Maximum gap near the Fermi level across point defects in crystals that contain lutetium: searching for a target value

To find which of 10 point defects in crystals that contain lutetium has a maximum gap near the Fermi level of 1.937 eV within 0.060 eV, I calculated the maximum gap near the Fermi level for one candidate at a time with PBE in the unnamed plane-wave code.

The change in volume per atom of every candidate is available from previous calculations, listed below.

```
candidate,crystal structure,defect,change in volume (%)
LuYSe2F2,R-3m,"Ca-doped, cell of 24 atoms",0.8
Lu2TaNbO8,P2,"P-doped, cell of 24 atoms",13.6
LuGaIn2O6,R3,"F-doped, cell of 40 atoms",1.5
LuScSi2O7,C2,"N-doped, cell of 33 atoms",0.8
LuScAl2O6,P-3m1,"N-doped, cell of 30 atoms",0.7
NaLuS2,R-3m,"Cd-doped, cell of 28 atoms",0.4
La2LuYO6,Pm,"N-doped, cell of 40 atoms",0.3
RbLuSO,R3m,"Cl-doped, cell of 28 atoms",1.3
LuYAl2O6,Imm2,"Hf-doped, cell of 40 atoms",-0.2
La2Lu2Y2O9,P3m1,"F-doped, cell of 45 atoms",0.7
```

What helps in picking candidates is that, for point defects in crystals that contain lutetium, earlier results mostly pair a larger change in volume per atom with a smaller maximum gap near the Fermi level. First up is Hf-doped LuYAl2O6, with a maximum gap near the Fermi level of 4.359 eV. We are above the target, so I chose P-doped Lu2TaNbO8, which has a larger change in volume per atom (13.6 %). The calculation gives 1.464 eV. To bring the value up, the next candidate needs a smaller change in volume per atom. That is F-doped LuGaIn2O6, with 1.5 %, which gives 1.706 eV. That is too low, so the next candidate should have a smaller change in volume per atom: Cd-doped NaLuS2, with 0.4 %. It gives 1.905 eV. So this crystal is the one, found after four runs.